The question is at which strain along a shortest lattice vector under uniaxial stress the electron affinity of WMoS4 (single layer) reaches 4.04 eV, within 0.01 eV. We answer it with revPBE calculations in PySCF 2.15.1. Structure relaxation was done first, with PBEsol, and the values here build on those structures. The settings we can actually compute are -2, -1, 0, +1 and +2 %, and no others.

The first run, at 0 %, gives 3.91 eV. This is below the target, and one run is not enough to know which way to move. At -1 % the result is 3.86 eV.

Fit a straight line to the last two results and the target lands at roughly +2.6 %. At +2 %, the nearest setting, we get 4.04 eV. That lands within the tolerance around the target 4.04 eV, and we stop.